# Indium-doped crystals screened for a target change in volume per atom

Using SevenNet 0.13.0 with SevenNet-0, the change in volume per atom was computed candidate by candidate to find which of 10 indium-doped crystals comes to 2.963 % within 0.100 %. Listed below is the distance to the site's neighbours for each candidate, as known from earlier calculations.

```
candidate   crystal structure                                                                defect  mean distance to neighbours (Å)
ZnHgTeSe                  R3m                                            In-doped, cell of 28 atoms                             2.73
MgZnO2                 Pmn2_1                                            In-doped, cell of 32 atoms                             2.13
Si3GeO8                  Pmmm                                            In-doped, cell of 48 atoms                             2.08
MgCdSeS                  P3m1                                            In-doped, cell of 36 atoms                             2.57
Al3GaO6                    R3                                            In-doped, cell of 40 atoms                             2.15
CdS                  wurtzite  In-doped, −0.8% biaxial strain in the (0001) plane, cell of 36 atoms                             2.52
Y2Al3SiSn                  Cm                                            In-doped, cell of 28 atoms                             2.96
Ni2Ge                P6_3/mmc                                            In-doped, cell of 36 atoms                             2.64
Zn2GeSnAs4                I-4                                            In-doped, cell of 40 atoms                             2.65
SrNb2PbO6              P4/mmm                                            In-doped, cell of 40 atoms                             3.00
```

For indium-doped crystals, earlier results indicate that the change in volume per atom is mostly smaller where the distance to the site's neighbours is larger. This relation was used to choose candidates.

To begin, In-doped SrNb2PbO6 is taken, giving a change in volume per atom of -0.119 %. Since the value is below the target, the next choice is In-doped Al3GaO6, whose distance to the site's neighbours is smaller at 2.15 Å. The result is 1.871 %. Since the value falls short, a candidate with a smaller distance to the site's neighbours comes next. That is In-doped Si3GeO8 (2.08 Å), which gives 3.930 %. The linear estimate based on the last two results is a distance to the site's neighbours of about 2.11 Å. Of the candidates not yet calculated, In-doped MgZnO2 (2.13 Å) lies nearest and yields 2.908 %. Hence this crystal is the one being looked for, and no further candidates need to be examined.